We look for a crystal among 14 crystals that contain oxygen whose bulk modulus is 58.3 GPa, to within 6.0 GPa. Each candidate is calculated in turn with r2SCAN, using VASP.

The table below gives the volume per atom of the candidates, as obtained in earlier calculations.

```json
[
  {"candidate": "ScGaCu2O4", "structure": "P-3m1", "volume per atom (Å³)": 11.9},
  {"candidate": "BaNbPO2", "structure": "P4/mmm", "volume per atom (Å³)": 17.3},
  {"candidate": "SiO2", "structure": "I-42d", "volume per atom (Å³)": 15.0},
  {"candidate": "YCuO3", "structure": "cubic perovskite", "volume per atom (Å³)": 10.5},
  {"candidate": "SrSiO3", "structure": "cubic perovskite", "volume per atom (Å³)": 9.8},
  {"candidate": "Ba2WMoO6", "structure": "Fm-3m", "volume per atom (Å³)": 13.5},
  {"candidate": "MgAlGaO4", "structure": "Imma", "volume per atom (Å³)": 9.9},
  {"candidate": "SnSO", "structure": "Imma", "volume per atom (Å³)": 18.6},
  {"candidate": "CsNbO3", "structure": "cubic perovskite", "volume per atom (Å³)": 14.0},
  {"candidate": "SrPt2O6", "structure": "P-31m", "volume per atom (Å³)": 14.2},
  {"candidate": "CaMoO3", "structure": "cubic perovskite", "volume per atom (Å³)": 12.2},
  {"candidate": "SrCaO2", "structure": "P4/mmm", "volume per atom (Å³)": 15.7},
  {"candidate": "SnPb3O", "structure": "Pm-3m", "volume per atom (Å³)": 25.7},
  {"candidate": "IrO2", "structure": "I4_1/amd", "volume per atom (Å³)": 12.3}
]
```

In earlier results for crystals that contain oxygen, crystals with a larger volume per atom were mostly found to have a lower bulk modulus. This is taken into account when selecting the next candidate.

A first calculation, for Ba2WMoO6, yields 177.0 GPa. Since the value is too high, the next candidate is SnSO, with a larger volume per atom of 18.6 Å³. Its result is 68.5 GPa. That is above the target, so we choose SnPb3O, whose volume per atom of 25.7 Å³ is larger. It gives 59.2 GPa. This crystal is the one sought, and the search ends with three runs in total.